Goal: a formation energy of -2.136 eV/atom, within 0.100 eV/atom, among 13 crystals that contain titanium. The formation energy comes from PBE calculations in VASP 6.6.1, one candidate at a time. Earlier calculations already give the volume per atom for every candidate. These values are collected in the following table.

| candidate | volume per atom (Å³) |
|---|---|
| TiSiSn2O8 (C2/m) | 10.9 |
| ZrTi2MoSi8 (C222) | 14.6 |
| Hf2TiNbO8 (P-4m2) | 10.8 |
| TiFeO3 (R3c) | 10.5 |
| MgTi2O5 (Pmmn) | 12.5 |
| KLuTi2O6 (Amm2) | 12.2 |
| Ti3Zn (Pmm2) | 16.5 |
| Ti2V8MnBi5 (I422) | 18.2 |
| Ti5VSn3 (P6_3/mcm) | 18.1 |
| ScHfTiCuO6 (R3) | 11.8 |
| Ti2Sb (I4/mmm) | 19.0 |
| BaSrTi2O6 (Imm2) | 12.9 |
| KTiSO (Pmm2) | 22.4 |

Earlier results for crystals that contain titanium show that those with a larger volume per atom mostly have a higher formation energy. This guides the choice of the next candidate.

First candidate: Ti2Sb, with a formation energy of -0.468 eV/atom. That is too high, so the next candidate should have a smaller volume per atom: ZrTi2MoSi8, with 14.6 Å³. It gives -0.516 eV/atom. Too high, so I pick TiFeO3, whose volume per atom is smaller at 10.5 Å³. Its result is -2.195 eV/atom. This is the crystal that was looked for, so the search ends here.